At what strain along [001] under uniaxial stress does BeCl2 (Ibam) reach a mean nearest-neighbour distance of 2.0389 Å, to within 0.0009 Å? Calculations with rev-vdW-DF2 in VASP 6.6.1 answer this. The set of possible runs is fixed: 0, +1.5, +3 and +4.5 %.

The first run, at 0 %, gives 2.0337 Å. As stretching a crystal usually moves its atoms apart, and the result so far is too low, +1.5 % is tried next. It yields 2.0392 Å.

That meets the target: at +1.5 %, the value is 2.0392 Å, close enough to 2.0389 Å, after two runs in all. If we interpolate between the runs, exactly 2.0389 Å corresponds to about +1.42 %.